Searching crystals that contain chromium for a chosen mean nearest-neighbour distance

The task: find, among 12 crystals that contain chromium, a crystal whose mean nearest-neighbour distance comes within 0.030 Å of 2.797 Å. SIESTA 5.4.2 computes one candidate after the other with PBEsol. For each candidate, the table lists the mean atomic mass, which is known beforehand.

| candidate | structure | mean atomic mass (u) |
|---|---|---|
| MnCrN2F2 | Cmmm | 29 |
| Cr2CuO3 | C2/m | 36 |
| Mn2CrTe3 | C2/m | 91 |
| CrAgTe2 | R3m | 104 |
| NbCrN2 | P3m1 | 43 |
| CrWO6 | P4/mmm | 41 |
| CrP | Pnma | 41 |
| NbCr2CN2 | P3m1 | 39 |
| Cr2HgS4 | spinel | 62 |
| ZrCrN2 | P-6m2 | 43 |
| Zr3HfCr2N6 | P-3m1 | 53 |
| CrAlW2N2 | P4mm | 79 |

Earlier results for crystals that contain chromium show that those with a higher mean atomic mass mostly have a larger mean nearest-neighbour distance as well. This trend guides the choice of candidates.

1. Cr2CuO3 goes first, with a mean nearest-neighbour distance of 2.009 Å.
2. Too low. We turn to Mn2CrTe3, whose mean atomic mass is higher at 91 u, and obtain 2.788 Å.

The result meets the target of 2.797 Å, so this crystal is the answer.